Which of 11 crystals of four elements has a net spin moment per atom of 0.20 μB, within 0.04 μB? We calculate the net spin moment per atom for one candidate at a time. Each run uses PBE in FLEUR MaX-R8.1. Earlier calculations give the density of states near the Fermi level of every candidate. These values are listed below.

| candidate | structure | DOS within 0.2 eV of the Fermi level (states/eV per atom) |
|---|---|---|
| Sr2MnRePb4 | I-4m2 | 0.83 |
| Mn2Fe2Ni3Pd | Pmmm | 1.07 |
| LaTiBi2O6 | P3m1 | 0.36 |
| LaTiTeO2 | P4/mmm | 0.45 |
| BaMnIrAs2 | I-4m2 | 0.52 |
| NiSnPF | P4/mmm | 1.08 |
| Ba2NbRuO6 | Fm-3m | 0.35 |
| FeNiPdPt | Pmmm | 0.84 |
| YScTi2O6 | P3m1 | 0.41 |
| MnCoNi4Pt2 | Pmm2 | 1.12 |
| Li2HfCoP2 | P-4m2 | 0.35 |

Earlier results for crystals of four elements show a trend. Those with a higher density of states near the Fermi level mostly have a larger net spin moment per atom. We use this to choose the next candidate. We start with FeNiPdPt. The result is 1.18 μB. Too high. We move to a lower density of states near the Fermi level and choose Ba2NbRuO6 (0.35 states/eV per atom). The result is 0.10 μB. The last two results give a linear estimate. The target should lie at a density of states near the Fermi level of about 0.40 states/eV per atom. Among those left, YScTi2O6 is closest at 0.41 states/eV per atom. It yields 0.20 μB. The tolerance is met. We have found the crystal we were looking for.